Problem: at which thickness of a hydrogen-capped film with (10-10) faces does the band gap of Ge3Sn (P-3m1) reach 0.26 eV, to within 0.05 eV? This is answered by calculations with LDA in CP2K. The crystal structures had previously been relaxed with r2SCAN. Only 3.6, 7.2, 10.8 and 14.4 Å may be used as settings for the runs.

We start at 3.6 Å and obtain 1.16 eV. The first run, at the outermost setting, gave a value that is too high. With that, the search can only move in one direction. Next comes 7.2 Å, with a result of 0.65 eV. Since the last step did not go far enough, 10.8 Å is tried next, giving 0.29 eV. The result agrees with the target of 0.26 eV within the tolerance, so no further runs are needed.